Tuning the mean nearest-neighbour distance of TiGeC2 (P6_3mc) by biaxial strain in the (0001) plane

The question is at which biaxial strain in the (0001) plane the mean nearest-neighbour distance of TiGeC2 (P6_3mc) reaches 1.985 Å, within 0.001 Å. I answer it with LDA calculations in VASP. Runs are available only at -0.8, 0, +0.8 and +1.6 %.

My first setting was +1.6 %, which gives 2.001 Å. It is known that stretching a crystal usually moves its atoms apart. The value I have is too high, so I stepped to +0.8 % on the appropriate side and obtained 1.993 Å. A linear estimate from the last two points puts the target near 0.00 %. I ran the closest setting, 0 %, and got 1.985 Å. This is close enough to the target of 1.985 Å, and the search ends after three runs.